**Volume per atom of NbCu6Mo (P-6m2) as a function of pressure, and where it meets the target**

We want to know at which pressure the volume per atom of NbCu6Mo (P-6m2) comes to 12.27 Å³, give or take 0.03 Å³. The calculations were done with PBEsol in VASP. Keep in mind that we can run it at 0, 2, 4 and 8 GPa, and at no other setting.

The first run, at 2 GPa, gave 12.65 Å³.
The value so far is too high. Since pressure lowers the volume per atom, the next setting belongs on the side that corrects this, so I tried 8 GPa, which gives 12.29 Å³.
This result is close enough to 12.27 Å³, so no further runs are needed. The search took two runs in total.